For CuO (rock salt), the question is which pressure gives a density of 7.222 g/cm³ within 0.020 g/cm³. Each run is a PET-MAD-S 1.6 calculation in UPET. Calculations are available only at 0, 4, 8, 12 and 16 GPa.

The search begins at 12 GPa with a result of 7.607 g/cm³. The value so far is too high. Since pressure raises the density, the next run uses 4 GPa, which gives 7.361 g/cm³.

A linear estimate through the last two points gives about -0.5 GPa, so the next run is at 0 GPa. It yields 7.229 g/cm³. This value is close enough to 7.222 g/cm³, so no further runs are needed. Total: three runs.